Tuning the phonon-limited resistivity at 300 K of IrO2 (rutile) through the biaxial strain in the (001) plane

We searched for the biaxial strain in the (001) plane that gave IrO2 (rutile) a phonon-limited resistivity at 300 K of 7.2 μΩ cm, within 0.1 μΩ cm. The calculations used PBEsol in the unnamed plane-wave code. Runs were possible only at -2.4, -1.2, 0, +1.2 and +2.4 %.

The search began at -1.2 %, which gave 7.5 μΩ cm. This was too high. With one run only, the direction was unknown. A run at +1.2 % gave 8.6 μΩ cm. We drew a straight line through the last two results. It hit the target near -1.9 %. We ran the closest setting, -2.4 %, and got 7.2 μΩ cm. That met the tolerance. The search was over after three runs.